## Matching a desired Young's modulus within a set of crystals of four elements

The question here is which of 9 crystals of four elements has a Young's modulus of 59.80 GPa, to within 5.00 GPa. I calculated the Young's modulus of the candidates one after another with MACE-MPA-0, using MACE.

From earlier calculations, I compiled the volume per atom of all candidates, as listed below.

| candidate | volume per atom (Å³) |
|---|---|
| HfTi2Pb3O9 (P4mm) | 14.4 |
| Al4CdCuO8 (F-43m) | 10.3 |
| ErBi2ClO4 (P4/mmm) | 17.1 |
| CaAl8InCo2 (Cmmm) | 18.2 |
| Zr2HfCN2 (P3m1) | 12.3 |
| MgCdS2O8 (Amm2) | 12.5 |
| Zn4TeSe2S (P3m1) | 24.3 |
| Ba2MnCoO6 (P4/mmm) | 13.1 |
| NiCu4PdSn2 (Pmm2) | 14.4 |

I chose candidates using a trend seen in earlier results for crystals of four elements: those with a larger volume per atom mostly have a lower Young's modulus. I started the search with ErBi2ClO4, whose Young's modulus came out as 80.41 GPa. With the result too high, I selected CaAl8InCo2, which has a larger volume per atom of 18.2 Å³. It yielded 97.01 GPa. The calculation for CaAl8InCo2 departs from the rule of thumb, moving away from the target. Other factors besides the volume per atom evidently play a role. I proceeded with the search. With the result too high, I selected Zn4TeSe2S, which has a larger volume per atom of 24.3 Å³. It yielded 59.60 GPa. This matches the target of 59.80 GPa within the tolerance, so the search ended here after three runs.